Using r2SCAN+rVV10 in VASP, we calculate the electron affinity of 10 sheets that contain antimony one at a time until one comes to 5.11 eV, within 0.03 eV. From earlier calculations, the mean nearest-neighbour distance of each candidate is already known, and the table below lists these values.

\begin{tabular}{lrr}
\hline
candidate & form & mean nearest-neighbour distance (Å) \\
\hline
BiSbTe2Se & single layer & 3.01 \\
Sb4Se3S3 & 2 layers & 2.65 \\
GeBiSbTe4 & single layer & 2.98 \\
SnBiSbTe4 & 2 layers & 3.05 \\
BSb & single layer & 2.15 \\
CoSbS3 & single layer & 2.31 \\
BiSbTeSe2 & 2 layers & 2.90 \\
SnSb2Te4 & single layer & 3.06 \\
Ge2Sb2S5 & parallel, S over Sb & 2.67 \\
Ge2Sb2Se5 & single layer & 2.79 \\
\hline
\end{tabular}

Previous results for sheets that contain antimony point to a simple trend, in which those with a larger mean nearest-neighbour distance mostly have a smaller electron affinity. The choice of candidates follows this trend. Our first choice is BiSbTeSe2. Its electron affinity is 4.71 eV. The result is below the target, so we pick a crystal with a smaller mean nearest-neighbour distance. Sb4Se3S3, at 2.65 Å, gives 4.93 eV. To bring the result up, we choose CoSbS3, whose mean nearest-neighbour distance is smaller at 2.31 Å. The calculation gives 5.12 eV. This crystal meets the target of 5.11 eV within the tolerance, which ends the search after three runs.